Solution: choosing one of the crystals that contain iodine by its Young's modulus

Problem: which of 13 crystals that contain iodine has a Young's modulus of 16.71 GPa, within 2.00 GPa? I calculate the Young's modulus with LDA in SIESTA 5.4.2, one candidate at a time. For each candidate I already know the mean nearest-neighbour distance from earlier calculations:

| candidate | mean nearest-neighbour distance (Å) |
|---|---|
| Zn2PI (P3m1) | 2.385 |
| Li4I3Cl (P3m1) | 2.569 |
| AgI (wurtzite) | 2.770 |
| MgI2 (CdI2 type) | 2.903 |
| Cs2CdPbI6 (Fm-3m) | 3.178 |
| MgI2 (R-3m) | 2.895 |
| Be2AsI (P3m1) | 2.239 |
| CuAgI2 (P3m1) | 2.618 |
| Li6IBrCl4 (Cmmm) | 2.483 |
| Zn2AsI (R3m) | 2.458 |
| Cu4ICl3 (P-43m) | 2.321 |
| Be2PI (P3m1) | 2.173 |
| WPI (P-6m2) | 2.611 |

In earlier results for crystals that contain iodine, the Young's modulus is mostly lower when the mean nearest-neighbour distance is larger. This tells me which candidate to try. My first choice is Zn2AsI, which gives 44.79 GPa. The result is above the target. Next I try AgI, whose mean nearest-neighbour distance is larger (2.770 Å), and obtain 15.44 GPa. This crystal meets the requirement, and the search ends.